## Setting the band gap of CrGeTe3 (single layer) by varying the biaxial strain in its plane

At which biaxial strain in its plane does the band gap of CrGeTe3 (single layer) reach 0.603 eV, within 0.020 eV? Calculations with PBE in VASP answer this. Runs can only be done at 0, +1, +2 and +4 %. Nothing in between is available.

A first run at 0 % gives a value of 0.369 eV.

Run 1 was at an end of the available range. The value was too low. The search continues on the one remaining side. Setting +2 % gives 0.590 eV.

This meets the tolerance, which ends the search after two runs.